This section determines the biaxial strain in the (100) plane that gives Ba3NbRhO7 (I4mm) a density of 6.436 g/cm³, within 0.020 g/cm³, from MACE-MPA-0 calculations in MACE. The available settings are limited to -1.2, 0, +1.2 and +2.4 %.

A first run at 0 % gives a value of 6.385 g/cm³. We know that stretching a crystal usually lowers its density. As the present value is too low, the search continues with -1.2 % and obtains 6.484 g/cm³. No setting meets the tolerance. The target of 6.436 g/cm³ lies between the results for -1.2 % and 0 %, which are neighbouring settings, but neither result falls within the tolerance. The closer of the two is -1.2 %, with 6.484 g/cm³. A linear interpolation between the two results reaches the target at about -0.6 %.